### Strain along [001] under uniaxial stress as a control on the mean nearest-neighbour distance of AlGa7As5P3 (Cm)

This section traces a search for the strain along [001] under uniaxial stress at which the mean nearest-neighbour distance of AlGa7As5P3 (Cm) equals 2.448 Å, within 0.001 Å, based on GFN1-xTB calculations performed in tblite. It should be kept in mind that the calculations were restricted to -3, -1.5, 0, +1.5 and +3 %.

The search opens with a run at 0 %, which gives 2.444 Å.

The current value is too low, and the physics offers a clear guide here: stretching a crystal usually moves its atoms apart. Following this, the search turns to +1.5 %, where the value is 2.448 Å. That result is close enough to the target, so no further runs are needed. In total the search took two runs.